# Selecting from crystals that contain carbon by Debye temperature

This search covers 16 crystals that contain carbon. It seeks a Debye temperature of 661.88 K (tolerance 20.00 K) and calculates it with SevenNet-l3i5 in SevenNet for one candidate at a time.

The table gives the known mean atomic mass for every candidate.

| candidate | mean atomic mass (u) |
|---|---|
| HfMoC (P3m1) | 95 |
| Si4GeC5 (R3m) | 25 |
| TiTaNbC3 (I4mm) | 60 |
| HfMoCN (P4/mmm) | 75 |
| Hf4W2C3N3 (Pm) | 97 |
| HfNbSiC (R3m) | 78 |
| Ti3Al2Mo3C4 (P3m1) | 44 |
| Ta3VCN3 (P3m1) | 81 |
| Si2Ge2PbC (Imm2) | 70 |
| Bi2TeC (Cm) | 139 |
| ZrSi4C5 (I-4) | 26 |
| Ta4CN3 (Pm-3m) | 97 |
| Si5Ge2SnC4 (Cm) | 38 |
| Hf4TiCN4 (R3m) | 83 |
| TaNbCN (C2) | 75 |
| Ta2MoCN2 (Amm2) | 83 |

Earlier results for crystals that contain carbon show that those with a higher mean atomic mass mostly have a lower Debye temperature. This guides the choice here.

Calculated first, Si4GeC5 has a Debye temperature of 857.11 K. The result exceeds the target, so the search moves to a higher mean atomic mass: TiTaNbC3 (60 u) yields 650.52 K. That matches the target of 661.88 K, so this is the crystal sought. The search ends after two runs.